## Search among films with (11-20) faces for a target surface energy

Among 10 films with (11-20) faces, we looked for a surface energy of 1.922 J/m² to within 0.080 J/m², calculating one candidate at a time with r2SCAN in VASP. Each candidate's mean nearest-neighbour distance had been calculated earlier. These values are given below.

```
candidate         crystal structure    film  mean nearest-neighbour distance (Å)
HfMoN2(11-20)                 P-6m2   5.9 Å                                2.089
Hg2TeS(11-20)                   R3m   6.6 Å                                2.593
Al2O3(11-20)                    R3m   4.5 Å                                1.763
HfSiC2(11-20)                   R3m   5.0 Å                                1.921
SrBi2O6(11-20)                P-31m   8.4 Å                                2.111
AlIn2SbP2(11-20)              P-3m1   7.6 Å                                2.552
HgSe(11-20)                wurtzite   8.9 Å                                2.584
ZnHgTeSe(11-20)                P3m1   8.6 Å                                2.514
YB2(11-20)                   P6/mmm   8.2 Å                                2.048
AlBN2(11-20)                   P3m1  10.0 Å                                1.596
```

We used a trend from earlier results for films with (11-20) faces: those with a larger mean nearest-neighbour distance mostly have a lower surface energy.

The search began with AlIn2SbP2(11-20). Its surface energy was 0.299 J/m². The value was below the target. We moved to a smaller mean nearest-neighbour distance and took HfSiC2(11-20) (1.921 Å), which gave 1.941 J/m². The result was within the tolerance, and the search ended with this crystal.